Sought is a crystal among 11 crystals that contain zinc whose band gap is 2.684 eV (within 0.100 eV). Candidates are calculated one after the other with LDA, using SIESTA. All structures had been relaxed beforehand, with PBEsol.

Known values of mean atomic mass for all candidates are given in the following table.

```
candidate    structure  mean atomic mass (u)
BaSrZn2S2O2       Amm2                    56
NaZnAs          P4/nmm                    54
MgZn2CdO4         P3m1                    41
Zn2SiO4           Pbam                    32
Zn4CdS5            R3m                    53
NaZnP           P4/nmm                    40
ZnCu6Ge          P-6m2                    65
Mg3Zn2O5          C2/m                    28
ZnSnO2             R3m                    54
HfZn2SnO6       P2_1/c                    52
Zn2SiO4          I-42d                    32
```

Among crystals that contain zinc, a higher mean atomic mass has mostly been found together with a smaller band gap in earlier results. The choice of the next candidate was guided by this.

First, ZnSnO2 is tried, giving 0.250 eV.

Too low a value is found, so the search moves to a lower mean atomic mass. For Zn2SiO4 (Pbam), with 32 u, 2.533 eV is obtained.

With the result below the target, Mg3Zn2O5 is calculated next, as its mean atomic mass of 28 u is lower. This yields 2.642 eV.

Since the result lies within the tolerance of the target, the search among the crystals is ended here, after three runs.